**Tuning the band gap of ZnS (P6_3mc) by biaxial strain in the (0001) plane**

The aim here is to find the biaxial strain in the (0001) plane at which ZnS (P6_3mc) has a band gap of 2.331 eV, to within 0.005 eV. The runs were done with PBEsol+U in Quantum ESPRESSO. Structures were relaxed with PBEsol first, and the properties were then calculated on those fixed structures with a different method. Calculations are available only at the following settings: -0.75, 0, +0.75 and +1.5 %.

The search begins at +1.5 %, which gives 2.186 eV. The first run sat at one end of the available settings and its value came out too low. That leaves only the settings on one side, so the next run uses 0 %, which gives 2.320 eV. The last step went the right way but not far enough, so the next run is at -0.75 %, further on. It gives 2.332 eV. That is close enough to the target of 2.331 eV, and the search ends.